This section finds the pressure that gives GaInO3 (P6_3/mmc) a mean nearest-neighbour distance of 2.012 Å, within 0.001 Å. All runs used PET-OMat-S as implemented in UPET 0.3.1. Only 0, 1.5, 3 and 6 GPa are available as settings for the runs.

The first run, at 0 GPa, gives 2.018 Å. The current result is too high. Because pressure usually brings the atoms closer together, the search moved to 3 GPa, which gave 2.006 Å. A straight line through the last two runs reaches the target at about 1.5 GPa. The nearest available setting is 1.5 GPa, which gives 2.012 Å. The search stops here, since the result matches 2.012 Å within the tolerance.

We list the runs in the table below. They appear in the order in which they were made.

| pressure (GPa) | mean nearest-neighbour distance (Å) |
|---|---|
| 0 | 2.018 |
| 3 | 2.006 |
| 1.5 | 2.012 |